Finding a target minimum direct gap within films with (010) faces that contain sulfur

The task is to find, among 11 films with (010) faces that contain sulfur, a crystal whose minimum direct gap is 2.572 eV, within 0.060 eV. Each candidate is calculated in turn with PBEsol as implemented in GPAW 26.7.0. As a starting point, the table below gives the mean nearest-neighbour distance of each candidate, taken from earlier calculations.

```
candidate        crystal structure    film  mean nearest-neighbour distance (Å)
ZrHfS4(010)                 P2_1/c   6.3 Å                                2.423
Zn2BeSeS2(010)                Imm2  11.1 Å                                2.181
Ge2SeS(010)                     Cm   3.8 Å                                2.476
ZnBeTeS(010)                    Cm   7.7 Å                                2.214
Bi3SbTe3S3(010)                 Cm   6.3 Å                                2.648
AlGaS3(010)                   C2/m   7.2 Å                                2.258
Ag2GeS3(010)                Cmc2_1  10.4 Å                                2.290
NaLiS2(010)                   C2/m   6.9 Å                                2.389
Zn2CdHgS4(010)                  Cm   5.9 Å                                2.324
AgBi2S3Cl(010)              P2_1/m   6.0 Å                                2.533
Zn3SeS2(010)                  Imm2   5.8 Å                                2.289
```

Earlier results for films with (010) faces that contain sulfur show that those with a larger mean nearest-neighbour distance mostly have a smaller minimum direct gap. This tendency guides the choice among the candidates.

1. A first calculation for ZrHfS4(010) yields 2.188 eV.
2. The result lies below the target. Moving to a smaller mean nearest-neighbour distance, we calculate Ag2GeS3(010) (mean nearest-neighbour distance 2.290 Å) and find 0.960 eV.
3. The calculation for Ag2GeS3(010) does not follow the rule of thumb, since the result moves away from the target. Other factors besides the mean nearest-neighbour distance matter, so we continue. With the result below the target, we continue with Zn2BeSeS2(010), whose mean nearest-neighbour distance is smaller at 2.181 Å. It gives 2.592 eV.

With this result, the crystal sought has been found, after three runs in total.